**A search for a set ionisation energy across films with (110) faces**

Goal: pick, from 10 films with (110) faces, a crystal with an ionisation energy of 6.2 eV within 0.1 eV. The ionisation energy comes from vdW-DF-cx runs in SIESTA 5.4.2, one candidate at a time. We relax all structures with PBE before these calculations. We already know the band gap of each candidate from earlier calculations, listed here.

```
candidate     crystal structure                     film  band gap (eV)
Li2Te(110)         antifluorite                   11.5 Å           2.97
Al2O3(110)                 C2/m                   11.4 Å           3.18
HfGeTe4(110)             Cmc2_1                    7.7 Å           0.45
B3AsP2(110)                   –  10 Å, As at the surface           0.63
AgPS3(110)                 C2/m                   22.6 Å           1.39
SiGeO4(110)              C222_1                    5.1 Å           4.24
Y2Si2O7(110)               C2/m                   10.8 Å           4.33
B3P2N(110)                    –   10 Å, N at the surface           0.73
BP(110)                       –   10 Å, P at the surface           0.52
Na2HgO2(110)             I4/mmm                    4.9 Å           2.04
```

Among films with (110) faces, those with a larger band gap mostly have a higher ionisation energy, according to earlier results. We use this to choose the next candidate.

The search begins with AgPS3(110). Its ionisation energy comes out at 5.5 eV.

To raise the value, we pick a crystal with a larger band gap, Li2Te(110) at 2.97 eV. It gives 5.1 eV.

Contrary to the guiding rule, Li2Te(110) lands further from the target. The band gap does not decide the outcome alone, and we go on. To raise the value, we pick a crystal with a larger band gap, Y2Si2O7(110) at 4.33 eV. It gives 6.2 eV.

That result matches the target within the tolerance, and this crystal is the one the search looks for.